Screening crystals that contain lead for a target maximum zone-centre phonon frequency without LO shift

The search covers 13 crystals that contain lead, with a target maximum zone-centre phonon frequency without LO shift of 219.39 cm⁻¹ and a tolerance of 10.00 cm⁻¹. The maximum zone-centre phonon frequency without LO shift of one candidate at a time is calculated with PET-OMat-S+D3(BJ) in UPET 0.3.1. The volume per atom of each candidate is known from earlier calculations and is listed below.

| candidate | structure | volume per atom (Å³) |
|---|---|---|
| Ga2CdPbAs4 | I-42m | 26.22 |
| ZnPbP2 | I-42d | 23.59 |
| Rb2SnPbCl6 | P4/mmm | 34.98 |
| Rb2SnPbBr6 | P4/mmm | 40.08 |
| SrPbAsBr | Pmm2 | 42.46 |
| SiPbAs2 | R3m | 28.52 |
| Li8PbO6 | R-3 | 9.05 |
| ZnPbTe2 | P6_3mc | 34.09 |
| HgPbSe2 | P3m1 | 31.88 |
| CsNaPb2Br6 | P4/mmm | 42.37 |
| MgPb3I8 | P2/m | 39.73 |
| PbBi6Se10 | R-3m | 28.34 |
| CsRbPb2Cl6 | P4/mmm | 36.14 |

In earlier results for crystals that contain lead, the maximum zone-centre phonon frequency without LO shift is mostly lower when the volume per atom is larger. This relation is used to select the next candidate.

The search starts with Li8PbO6, which gives 638.82 cm⁻¹.

Since the value exceeds the target, a crystal with a larger volume per atom is chosen next. This is CsRbPb2Cl6, at 36.14 Å³, which gives 251.41 cm⁻¹.

A straight line through the last two results puts the target at a volume per atom of about 38.38 Å³. Of the remaining candidates, MgPb3I8 comes nearest (39.73 Å³) and gives 215.56 cm⁻¹.

The search ends here, since this crystal meets the target within the tolerance.